The task: among 11 crystals that contain titanium, find one with a Young's modulus of 251 GPa, within 4 GPa. Each candidate takes a GFN1-xTB calculation in tblite, run one after another.

Each candidate's volume per atom is known from earlier calculations and is shown below.

```
candidate,volume per atom (Å³)
TiSi4C5 (I-4m2),11.300
ZrTi6N7 (C2/m),9.250
TiSi4C5 (P3m1),11.292
Ti2VCN2 (C2/m),8.704
LiTi2Se4 (spinel),19.889
TiSi5N8 (R-3m),8.934
Ti4CN3 (C2/m),9.359
TiV2C3 (Immm),8.873
Ti2C (Fd-3m),12.707
TiSi8SnC10 (Pm),11.402
Hf2Ti5N7 (Immm),9.506
```

In earlier results for crystals that contain titanium, the Young's modulus mostly falls as the volume per atom rises, so a larger volume per atom points to a lower Young's modulus. This guides our choice. The calculation for Ti2C, the first candidate, gives 213 GPa. The result is below the target, so we move to a smaller volume per atom. The crystal TiSi4C5 (P3m1), at 11.292 Å³, gives 252 GPa. That matches 251 GPa closely enough, and we have found our crystal.